The goal is the biaxial strain in the (010) plane at which Cd3TeSe2 (Cmc2_1) has a strain normal to the plane of -0.9 %, to within 0.2 %. Runs use PBEsol in GPAW. Runs are restricted to -2, -1, +1 and +2 %, and no other settings can be requested.

The search begins at -1 %, with a result of 0.8 %. So far the result is too high. It is known that a crystal that is stretched in a plane usually gets thinner across it, so +2 % is the next setting to try. It gives -1.7 %. A straight line through the last two runs reaches the target at about +1.0 %. The nearest available setting is +1 %, which gives -0.9 %. That is close enough to the target of -0.9 %, and no further runs are needed.